Objective: find the biaxial strain in the (0001) plane at which the mean nearest-neighbour distance of AlGaO3 (R3c) reaches 1.868 Å, within 0.002 Å. Method: PBE calculations in VASP 6.6.1. Runs are available only at the following settings: -3, -2, -1 and 0 %.

The search starts at −1 %, which gives 1.890 Å. The current value is too high. Since stretching a crystal usually moves its atoms apart, the next run uses −2 %. It gives 1.879 Å. By a linear estimate, the target lies at about −3.0 %. Running at the nearest available setting, −3 %, gives 1.869 Å. This is within tolerance of the target, and the search ends.